Using PBE in CP2K, I compute the minimum direct gap of one candidate after another among 12 crystals of three elements until one is at 2.9 eV to within 0.1 eV.

Listing the formation energy of each candidate, taken from calculations done before:

| candidate | formation energy (eV/atom) |
|---|---|
| Zr3GeO8 (Immm) | -2.845 |
| Cd3Se2S (I-4m2) | -0.670 |
| NaLaO2 (I4_1/amd) | -2.623 |
| Rb2Pd3Te4 (Fddd) | -0.606 |
| Cd2SeS (P6_3mc) | -0.673 |
| Mg2GeO4 (P-3m1) | -2.146 |
| Ga2MoO6 (P4_2/mnm) | -1.746 |
| SrHfS3 (P3m1) | -1.644 |
| Ge2SnTe3 (I4/mmm) | -0.137 |
| LuNbO4 (Pmc2_1) | -3.002 |
| YInTe3 (Cc) | -0.882 |
| AlGaO3 (R32) | -2.376 |

Earlier results for crystals of three elements show that those with a higher formation energy mostly have a smaller minimum direct gap. I use this to choose the next candidate.

The first candidate is Ga2MoO6, and its minimum direct gap comes out as 0.5 eV. That is too low, so next is a crystal with a lower formation energy: LuNbO4, at -3.002 eV/atom. It gives 2.9 eV. Close enough to 2.9 eV. This is the one.